This section determines the strain along [0001] under uniaxial stress at which SiC (P6_3mc) has a band gap of 3.08 eV, within 0.01 eV, using G0W0@PBE in VASP 6.6.1. All calculations use structures relaxed beforehand with PBEsol. For this search, the permitted settings are -0.5, 0, +0.5 and +1 % and no others.

Starting at 0 %, the calculation yields 3.12 eV. One run leaves the direction open, and the value is too high. The second run, at −0.5 %, gives 3.16 eV.

A straight line through the last two runs reaches the target at about +0.50 %. The nearest available setting is +0.5 %, which gives 3.08 eV. That is close enough to 3.08 eV, so the search stops after three runs.